The task is to find which of 11 crystals that contain zinc has an effective electron mass of 0.105 mₑ, within 0.010 mₑ. The effective electron mass is calculated for one candidate at a time with r2SCAN in the unnamed code. The table below lists the minimum direct gap of the candidates, taken from previous calculations.

```
candidate           structure  minimum direct gap (eV)
Zn2AlAgSe4              I-42m                      1.7
HfZnO3                    R-3                      4.9
Zn3Hg2SeS4                R3m                      0.7
ZnAg2SiS4              Pmn2_1                      1.9
MgZn2Hg2Te5             I-4m2                      0.7
Zn4TeSe2S               I-42m                      1.9
Zn6Se5S                    R3                      2.0
Zn2GaNO2               Cmc2_1                      1.6
MgZnGe4O10               Amm2                      2.9
CsZnF3       cubic perovskite                      5.3
Mg2Zn2CdS5              I-4m2                      2.6
```

Among crystals that contain zinc, a larger minimum direct gap has in earlier results mostly gone with a larger effective electron mass, and the selection is made accordingly. The first calculation, for MgZnGe4O10, yielded 0.296 mₑ. The result exceeds the target. The next candidate is therefore Zn3Hg2SeS4, whose minimum direct gap is smaller at 0.7 eV. Its result was 0.110 mₑ. The result matches the target of 0.105 mₑ, so this is the crystal that was looked for. The search took two runs.